Which of 8 crystals of space group P-3m1 has a refractive index of 1.72, within 0.04? The refractive index is calculated with PBEsol in VASP, one candidate at a time.

Known minimum direct gap of the candidates, from earlier calculations:

| candidate | minimum direct gap (eV) |
|---|---|
| K3BrCl2 | 4.53 |
| Li2CuBr3 | 2.04 |
| Ca2MgO3 | 4.33 |
| Ga2InN3 | 1.26 |
| ScGaCu2O4 | 1.53 |
| Rb2PtF6 | 2.59 |
| Na2PtF6 | 2.37 |
| K2PtF6 | 2.51 |

The candidates are crystals of space group P-3m1. Earlier results for crystals of space group P-3m1 indicate that a larger minimum direct gap mostly comes with a lower refractive index, and this guides which candidate is tried.

Rb2PtF6 comes first and gives 1.57.

Too low: the search moves to a smaller minimum direct gap, choosing Na2PtF6 (2.37 eV). The result is 1.58.

Below target, so a smaller minimum direct gap is needed. ScGaCu2O4, at 1.53 eV, gives 2.46.

By linear estimate from the last two results, the target lies near a minimum direct gap of 2.24 eV. The closest remaining candidate, Li2CuBr3 at 2.04 eV, gives 2.14.

No untried candidate has a minimum direct gap between 2.04 eV and 2.37 eV, the interval indicated by the search rule and the results obtained. The search stopped after four runs. Closest value: 1.58, for Na2PtF6.